Target: a lattice parameter c of 5.820 Å ± 0.050 Å, among 12 crystals of space group P-42m that contain arsenic. Each lattice parameter c is calculated individually with LDA in CP2K. The candidates and their known mean atomic masses are listed here.

```
candidate   mean atomic mass (u)
AlGa2InAs4                 72.62
Al4Bi2SbAs                 90.32
In4AsP2N                   76.27
AlGaIn2As4                 78.25
Al4SbAsP2                  45.82
Al2InAsN4                  37.47
Ga4SbAsP2                  67.19
Al4SbAs2P                  51.31
In4SbAs2P                  95.23
Al2GaAsN4                  31.83
Zn5CdAs4                   73.90
AlGaB2As4                  52.25
```

Previous results for crystals of space group P-42m that contain arsenic show mean atomic mass and lattice parameter c rising together in most cases, with a higher mean atomic mass usually paired with a larger lattice parameter c. This guides the selection.

The first candidate is Al4Bi2SbAs, with a lattice parameter c of 6.073 Å.

Too high. The next candidate, AlGaIn2As4, has a lower mean atomic mass of 78.25 u and gives 5.850 Å.

The search ends with AlGaIn2As4, at 5.850 Å against a target of 5.820 Å, after two runs.